This section searches 13 crystals that contain platinum for one with a mean nearest-neighbour distance of 2.596 Å, to within 0.020 Å. Candidates are calculated one at a time with PBEsol in VASP.

The mean atomic mass of every candidate is already known and is listed in the following table.

```
candidate   structure  mean atomic mass (u)
Mn3Ni2Pt3        P4mm                108.43
Al3CoCuPt        P4mm                 66.42
ZnPtP2            R3m                 80.60
FePd6Pt        P4/mmm                111.18
Fe6CoNi2Pt       P4mm                 70.65
FeNi5Pt2       P4/mmm                 92.43
Pt3Ir           P-6m2                194.37
AgPt4            C2/m                177.64
Co3PtSi8         Cmmm                 49.71
GaPt3          I4/mcm                163.74
LaPt2Si2       P4/nmm                117.05
SrIn2Pt          Cmcm                128.09
TiAl2Pt        Pmc2_1                 74.23
```

Earlier results suggest a useful rule for crystals that contain platinum: where the mean atomic mass is higher, the mean nearest-neighbour distance is mostly larger as well. The search followed this rule in choosing candidates.

1. As a starting point, Co3PtSi8 is calculated, giving a mean nearest-neighbour distance of 2.304 Å.
2. This is too low, so a crystal with a higher mean atomic mass is tried next: SrIn2Pt, whose mean atomic mass is 128.09 u. It gives 2.847 Å.
3. A linear estimate from the two most recent results places the target near a mean atomic mass of 91.86 u. Among the crystals left, FeNi5Pt2, with 92.43 u, is closest and yields 2.548 Å.
4. By a linear estimate from the last two runs, the target lies at a mean atomic mass of about 98.15 u. The calculation for the nearest remaining candidate, Mn3Ni2Pt3 with 108.43 u, gives 2.564 Å.
5. The value falls short of the target, and the search therefore moves to a higher mean atomic mass. For LaPt2Si2, with a mean atomic mass of 117.05 u, the result is 2.605 Å.

This value meets the target within the tolerance, so this crystal is the one being looked for.